For Ta2WC3 (C2/m), the volume per atom depends on the pressure. We look for the setting that gives 10.36 Å³, within 0.02 Å³, using PET-MAD-S 1.6 in UPET 0.3.1. The available settings are limited to 0, 5, 10 and 15 GPa. Other settings cannot be computed.

At 0 GPa, the starting point, the value comes out as 10.84 Å³. Here the result is too high. Since pressure lowers the volume per atom, we can tell where to look rather than guess. The next run uses 5 GPa, and it yields 10.66 Å³. Following the straight line through the last two runs leads to about 13.3 GPa. So the next run is at 15 GPa, which yields 10.35 Å³. The result lies within the tolerance, so no further runs are needed.

For reference, all of these runs are collected in the table that follows. They appear in the order in which they were carried out.

```
pressure (GPa)  volume per atom (Å³)
0                              10.84
5                              10.66
15                             10.35
```